**Steering CaSb2O6 (P-31m) towards a target band gap through the biaxial strain in the (10-10) plane**

Calculations with HSEsol, run in VASP, are used to find the biaxial strain in the (10-10) plane that brings the band gap of CaSb2O6 (P-31m) to 4.404 eV, allowing 0.006 eV either way. The crystal structures had already been relaxed with PBEsol before these calculations were made. The choice is limited, as the calculations can be carried out only at 0, +0.8, +1.6 and +2.4 %.

We begin at 0 %, which yields 4.474 eV. The search began at an extreme setting, and the result came out too high. That leaves settings on one side only. Trying +1.6 % next gives 4.400 eV. The run at +1.6 %, with 4.400 eV, meets the target, so we can stop after two runs. Between the runs, an interpolation puts exactly 4.404 eV at about +1.514 %.